At which strain along [010] under uniaxial stress does the minimum direct gap of SiGeN2O (Cm) come to 3.16 eV, within 0.01 eV? I settle this with LDA calculations in SIESTA. All structures used here had first been relaxed with PBE. My calculations are restricted to the settings 0, +1, +2 and +3 %, so I cannot evaluate any value in between.

The first run, at 0 %, gives 3.38 eV. The first run, at the extreme end of the available settings, gave a result that was too high, so only the settings on one side of it remain. I continue with +2 %, which gives 3.24 eV.

I estimate the target at about +3.1 % with a straight line through the previous two runs. Running at +3 %, the nearest setting, I obtain 3.16 eV. With this the target is met, and I close the search after three runs.